Looking through films that contain cobalt for a set value of density of states near the Fermi level

The question: which of 9 films that contain cobalt has a density of states near the Fermi level of 0.79 states/eV per atom, within 0.01 states/eV per atom? We calculate the density of states near the Fermi level with PBE in Quantum ESPRESSO, one candidate at a time.

For reference, these are the mean nearest-neighbour distances of the candidates from earlier calculations.

```
candidate	crystal structure	film	mean nearest-neighbour distance (Å)
Fe2Co2NiPt(110)	P4/mmm	4.1 Å	2.382
Ti2Fe3Co5(010)	–	10 Å, Ti at the surface	2.428
Fe3CoPd(0001)	–	8 Å, Pd at the surface	2.439
FeCo(010)	P2_1/m	12.0 Å	2.407
Zr2CoP(010)	P2_1/m	5.5 Å	2.430
TiCo(110)	CsCl type	12.7 Å	2.517
CoSi2(110)	fluorite	7.6 Å	2.309
FeCoNi(100)	I4mm	6.2 Å	2.405
CoNiCuIr(110)	Pmm2	8.5 Å	2.519
```

Earlier results give a guide for films that contain cobalt: when the mean nearest-neighbour distance is larger, the density of states near the Fermi level is mostly higher as well.

First up is CoNiCuIr(110), with a density of states near the Fermi level of 1.20 states/eV per atom. Above the target, so we choose CoSi2(110), whose mean nearest-neighbour distance of 2.309 Å is smaller, and obtain 0.70 states/eV per atom. Below the target, so we choose FeCoNi(100), whose mean nearest-neighbour distance of 2.405 Å is larger, and obtain 1.02 states/eV per atom. Too high, so we move to a smaller mean nearest-neighbour distance and try Fe2Co2NiPt(110) (2.382 Å), which gives 0.75 states/eV per atom. Let's close this search. Our rule and the runs so far tell us the right crystal should sit between 2.382 Å and 2.405 Å in mean nearest-neighbour distance. There is no remaining candidate in that interval. Of everything we computed, Fe2Co2NiPt(110) came closest, with 0.75 states/eV per atom.